At what share of As replaced by P does AlGaSbAs (P3m1) have a density of 4.782 g/cm³, within 0.020 g/cm³? PET-MAD-S 1.6+D3(BJ) runs in UPET 0.3.1 are used to find out. At 0, 33.3, 66.7 and 100 % a run is possible, and at no other setting.

The first run, at 100 %, gives 4.292 g/cm³.

Already at an end of the range, the first run gave a value that is too low. That leaves settings on one side only. Next is 33.3 %, which gives 4.629 g/cm³.

Drawing a straight line through the last two results puts the target at about 3 %. The run at 0 %, the nearest setting, gives 4.784 g/cm³.

This lies within the tolerance. Done in three runs.